Determination of the biaxial strain in the (001) plane required for a target density in CaGa4O7 (C2/c)

The density of CaGa4O7 (C2/c) was calculated with tblite at the GFN1-xTB level for several values of the biaxial strain in the (001) plane, until a value of 4.389 g/cm³ was reached within 0.010 g/cm³. No runs are possible at settings other than -2, -1, 0, +1 and +2 %.

A first run at 0 % gave 4.497 g/cm³. The value obtained so far was too high. Since stretching a crystal usually lowers its density, the search moved to +2 %, which gave 4.389 g/cm³. Agreement within the tolerance was thereby reached after two runs, and the search was ended.